Which of 8 crystals of two elements has a maximum atomic spin moment within 0.09 μB of 1.44 μB? Candidates are calculated one by one with PBEsol in Elk. The crystal structures were relaxed with LDA before these calculations. The table lists the density of states near the Fermi level of each candidate, taken from earlier calculations.

| candidate | structure | DOS within 0.2 eV of the Fermi level (states/eV per atom) |
|---|---|---|
| MnTe | rock salt | 0.78 |
| MnS | rock salt | 0.71 |
| MnSe | rock salt | 0.65 |
| CrN | rock salt | 0.90 |
| MnPd | CsCl type | 0.59 |
| MnFe | CsCl type | 1.08 |
| MnAl | CsCl type | 1.00 |
| MnPt | CsCl type | 0.67 |

The candidates are crystals of two elements. For such crystals of two elements, earlier results link a higher density of states near the Fermi level with a smaller maximum atomic spin moment in most cases. The choice relies on this link.

The first candidate is MnPd, with a maximum atomic spin moment of 3.72 μB. Since the value is above the target, a crystal with a higher density of states near the Fermi level is chosen next. This is CrN (0.90 states/eV per atom), which gives 1.39 μB. The value falls inside the tolerance. This is the crystal the search was for.